## Finding a crystal with a given minimum direct gap among crystals that contain arsenic

This search goes through 12 crystals that contain arsenic to find one with a minimum direct gap of 1.331 eV, within 0.090 eV. Candidates are calculated one by one with LDA, using GPAW 26.7.0. All structures had first been relaxed with r2SCAN. The properties were then calculated with another method. For every candidate, the mean atomic mass is already known. It is listed in the table below.

| candidate | structure | mean atomic mass (u) |
|---|---|---|
| Al5InAs5P | Cm | 54.6 |
| TiRhAs | half-Heusler | 75.2 |
| KAs4ClO6 | P6/mmm | 39.2 |
| Ga2InAs2P | Imm2 | 72.5 |
| Li7TaAs4 | C2/c | 44.1 |
| KAs4IO6 | P6/mmm | 46.8 |
| Tl2SnAs2S6 | P-3 | 79.1 |
| RbAsF6 | R-3 | 34.3 |
| Y3AgAs2Te2 | P-4m2 | 97.5 |
| BAs | R-3m | 42.9 |
| Al8AsP7 | Cm | 31.7 |
| Ga5As2P3 | C2 | 59.1 |

For crystals that contain arsenic, earlier results give a useful rule: when the mean atomic mass is higher, the minimum direct gap is mostly smaller. The choice below follows this rule.

Candidate 1 is Y3AgAs2Te2, with a calculated minimum direct gap of 1.188 eV. To raise the result, we choose a lower mean atomic mass. The candidate Tl2SnAs2S6 (79.1 u) gives 0.954 eV. Here the rule of thumb fails. The result for Tl2SnAs2S6 moved away from the target, so the mean atomic mass is not the whole story. We keep searching. To raise the result, we choose a lower mean atomic mass. The candidate Ga2InAs2P (72.5 u) gives 0.295 eV. Against the expected tendency, Ga2InAs2P moved the result away from the target. The mean atomic mass alone does not determine the outcome. The search goes on. To raise the result, we choose a lower mean atomic mass. The candidate Al5InAs5P (54.6 u) gives 1.340 eV. The result for Al5InAs5P, 1.340 eV, meets the target. In total, four runs were made.